Our aim was to identify, among 11 films with (110) faces that contain nitrogen, a crystal with an ionisation energy of 5.546 eV to within 0.100 eV. Each candidate's ionisation energy was calculated in turn with r2SCAN in VASP 6.6.1. The band gap of each candidate is known from earlier calculations and is listed in the table below.

| candidate | crystal structure | film | band gap (eV) |
|---|---|---|---|
| H4BrN(110) | P-43m | 14.0 Å | 4.396 |
| SiN2(110) | Pa-3 | 9.4 Å | 1.022 |
| BN(110) | zinc blende | 5.1 Å | 3.169 |
| Ga3AsN2(110) | Cmc2_1 | 10.3 Å | 1.538 |
| YN(110) | rock salt | 6.9 Å | 1.251 |
| NbN(110) | I4_1md | 5.1 Å | 0.261 |
| CuSi2N3(110) | Cmc2_1 | 4.7 Å | 3.041 |
| Ge2N2O(110) | Cmc2_1 | 9.8 Å | 2.494 |
| Sc2Ga3N5(110) | – | 8 Å, Sc at the surface | 0.859 |
| GaN(110) | zinc blende | 8.0 Å | 1.875 |
| Sc4InN5(110) | I4/mmm | 6.8 Å | 1.373 |

Within films with (110) faces that contain nitrogen, earlier results show the band gap and the ionisation energy rising together for the most part, with a larger band gap mostly meaning a higher ionisation energy, and this informed the order of the search.

A first calculation, for H4BrN(110), yielded an ionisation energy of 5.832 eV. The result was too high. We therefore chose a candidate with a smaller band gap, BN(110) with 3.169 eV, and obtained 6.712 eV. With BN(110), the result moved away from the target instead of toward it, a reminder that the band gap does not decide everything. The search continued. With the value above the target, we moved to Ge2N2O(110), whose band gap of 2.494 eV is smaller, and found 6.791 eV. The result for Ge2N2O(110) moved away from the target, contrary to the rule of thumb, so the band gap is evidently not all that counts. We continued the search from there. With the value above the target, we moved to Ga3AsN2(110), whose band gap of 1.538 eV is smaller, and found 5.631 eV. With this result the sought crystal had been found, and no further candidates were examined.